# Finding a crystal with a target density among crystals that contain selenium

Using CP2K with PBE+D4, we calculate the density of 11 crystals that contain selenium one by one until one comes to 5.98 g/cm³, within 0.10 g/cm³.

We start from the mean atomic mass of each candidate, already available and shown below.

| candidate | mean atomic mass (u) |
|---|---|
| BiSb3TeSe2S3 (Cm) | 95.60 |
| GaSe (P6_3mc) | 74.35 |
| ZnCd5Se3S3 (P3m1) | 80.04 |
| BiSbSe3 (R3m) | 113.53 |
| Al4TeSeS2 (R3m) | 47.33 |
| Zn3CdSe4 (Amm2) | 78.05 |
| SeS2 (C2) | 47.70 |
| Bi3Te2Se (P-3m1) | 160.19 |
| ZnIn2Se4 (I-4) | 87.27 |
| Cd2SeS (P3m1) | 83.96 |
| BiSbTe2Se (C2/m) | 132.98 |

Earlier results for crystals that contain selenium show that those with a higher mean atomic mass mostly have a higher density. This guides the choice of candidates.

The first candidate is GaSe, and its density comes out as 5.05 g/cm³. The value is short of the target, so we pick ZnIn2Se4, whose mean atomic mass is higher at 87.27 u. The calculation gives 5.40 g/cm³. A linear estimate from the last two results gives a mean atomic mass of about 108.68 u. The closest remaining candidate is BiSbSe3, at 113.53 u, which yields 6.89 g/cm³. Linear estimate from the last two results: a mean atomic mass of about 97.49 u. The nearest remaining candidate, BiSb3TeSe2S3 at 95.60 u, gives 6.03 g/cm³. This is within the tolerance, so this crystal is the one sought.